The target is a maximum zone-centre phonon frequency without LO shift of 1341 cm⁻¹ for ScNbH2 (Pmmm), with a tolerance of 1 cm⁻¹. We vary the strain along [100] under uniaxial stress and compute each setting with MACE-MPA-0 in MACE 0.3.16. We restrict the calculations to the settings 0, +0.8, +1.6 and +2.4 %, since the setup admits no others.

Starting at 0 %, we find 1338 cm⁻¹. With the first setting at the edge of the range and its value too low, the search has only one direction to go. It proceeds to +1.6 %, which gives 1347 cm⁻¹. From a linear estimate through the last two points, the target lies at about +0.53 %. At the nearest setting, +0.8 %, we find 1343 cm⁻¹. Neither 0 % nor +0.8 % gives a result within the tolerance, although the target of 1341 cm⁻¹ lies between them and no setting exists in between. The closer of the two is +0.8 % with 1343 cm⁻¹. Drawing a straight line between both results, we estimate +0.48 %.